This section seeks the biaxial strain in the (0001) plane at which MoSe2 (P6_3/mmc) attains a strain normal to the plane of 0.620 %, to within 0.060 %, using PBE+D3(BJ) as implemented in VASP. Calculations are available only at -1.5, -0.75, +0.75 and +1.5 %, so the answer can be given only in terms of these settings.

The first setting tried is +1.5 %, which gives -0.595 %.
It is established that a crystal that is stretched in a plane usually gets thinner across it. As the value found up to this point is too low, the search continued at +0.75 %, where the calculation gave -0.297 %.
A linear estimate from the two latest runs gives about -1.56 % for the target, and the nearest available setting, -1.5 %, produces 0.650 %.
This lies within the tolerance of the target, and the search therefore ends here.